Which thickness of a film with (001) faces gives Ni2Pt (Immm) a work function of 4.498 eV, within 0.008 eV? Runs with PBEsol in the unnamed code settle it. The search is limited to 3.9, 7.7, 11.6 and 15.5 Å, as runs at other settings are not possible.

A run at 7.7 Å yields 4.660 eV. That is too high, and one run does not show which way to go. A second run at 3.9 Å gives 4.498 eV. This is within the tolerance of the target, so the search ends.